The biaxial strain in the (001) plane is varied for Sc3Al2N5 (Immm). The aim is a band gap of 0.388 eV, with a tolerance of 0.007 eV. VASP computes each run with PBEsol. The available settings are -1, -0.5, 0, +0.5 and +1 %. No others can be used.

The search begins at 0 %. This gives 0.423 eV.

This is too high. One run does not show which way to go. A second run at +0.5 % gives 0.457 eV.

The linear estimate from the last two runs is about -0.51 %. We run the nearest setting, -0.5 %. The result is 0.387 eV.

The result is close enough to 0.388 eV. No further run is needed.